The question: at which share of As replaced by Sb does the lattice parameter c of ZnAlAsSe (R3m) reach 20.04 Å, within 0.04 Å? We answer it with r2SCAN+D3(BJ)-ATM calculations in the unnamed plane-wave code. Runs are possible only at 0, 33.3, 66.7 and 100 %.

First run: 100 %. Result: 20.30 Å. The first run used the setting at one end of the range, and its value came out too high. Only settings on one side remain, so 33.3 % is next. It gives 19.79 Å. The linear estimate from the last two runs is about 66 %. We take 66.7 %, the closest available setting. The result is 20.04 Å. Close enough. The search stops after three runs.

Below are all the runs from above. They appear in the order in which they were made.

```
share replaced (%),c (Å)
100,20.30
33.3,19.79
66.7,20.04
```